Problem: at which thickness of a film with (110) faces does the band gap of MgSiN2 (I-42d) reach 3.657 eV, to within 0.030 eV? We answer this with HSE06@PBE calculations in GPAW 26.7.0. Keep in mind that the geometries come from a PBEsol relaxation carried out beforehand. Keep in mind that calculations are available only at 4.9, 6.5, 8.1 and 9.8 Å, so the answer has to be one of these settings.

The first run, at 9.8 Å, gives 3.940 eV. Result of the first run, at an extreme setting: too high. Settings on one side are therefore excluded, and 6.5 Å is run next. It gives 3.647 eV. This is within the tolerance, so the search stops here.